Find which of 14 crystals that contain sulfur has a band gap within 0.10 eV of 2.51 eV. Each candidate is calculated in turn, using PBE in GPAW 26.7.0. All structures were first relaxed using PBEsol. Each candidate's mean atomic mass is already available and is listed here.

| candidate | structure | mean atomic mass (u) |
|---|---|---|
| LiLaW2S8 | I-4 | 64.17 |
| ZnBeS2 | P-6m2 | 34.63 |
| Zn3SeS2 | P3m1 | 56.54 |
| MnCdSeS | Cm | 69.59 |
| BaFe2S3 | Cmcm | 57.53 |
| Mg3Zn3Se5S | P3m1 | 58.00 |
| WSnS4 | Cmmm | 71.80 |
| MgZn5S6 | P3m1 | 45.30 |
| Zn2Hg4Te3Se2S | Pm | 125.49 |
| Co4SbAs3S4 | R3 | 59.21 |
| Au3SbS3 | R3c | 115.55 |
| Mg3SeS2 | P3m1 | 36.00 |
| MgZn2S3 | Imm2 | 41.87 |
| NbSnS4 | Cmmm | 56.64 |

Among crystals that contain sulfur, a higher mean atomic mass has mostly gone with a smaller band gap in earlier results, and we use this to choose. Candidate 1 is Mg3SeS2, with a band gap of 2.77 eV. The result is too high, so a crystal with a higher mean atomic mass comes next: MgZn2S3, with a mean atomic mass of 41.87 u. It gives 2.56 eV. We have found the crystal matching 2.51 eV, after two runs.